### Finding the biaxial strain in the (001) plane at which RbBr (CsCl type) reaches a target maximum zone-centre phonon frequency without LO shift

Which biaxial strain in the (001) plane gives RbBr (CsCl type) a maximum zone-centre phonon frequency without LO shift of 95.72 cm⁻¹, to within 0.80 cm⁻¹? This is determined by calculations with PBEsol+D3(BJ) in VASP. No settings other than -2, -1, 0, +1 and +2 % can be run.

Run 1, at -2 %: 99.36 cm⁻¹.

Because the first run sat at the edge of the range and its value was too high, the search can only move in one direction. -1 % is next and yields 95.26 cm⁻¹.

This is within the tolerance, and the search ends after two runs.

An interpolation between the runs gives about -1.11 % for exactly 95.72 cm⁻¹.